# Tuning the minimum direct gap of La2Zr2O7 (Fd-3m) through the strain along [110] under uniaxial stress

At which strain along [110] under uniaxial stress does the minimum direct gap of La2Zr2O7 (Fd-3m) come to 3.774 eV, within 0.007 eV? This is answered with calculations using LDA in CP2K. Before these calculations, the structures were relaxed with a different method, PBEsol. At settings other than -3, -2, -1 and 0 %, no runs could be done.

At 0 %, the first calculation gives 3.850 eV. With the first run at the limit of the range and its value too high, only the settings on the far side were left to try. -2 % came next and gave 3.772 eV. This meets the target within the tolerance, which ended the search. By interpolation between the runs, exactly 3.774 eV corresponds to about -1.95 %.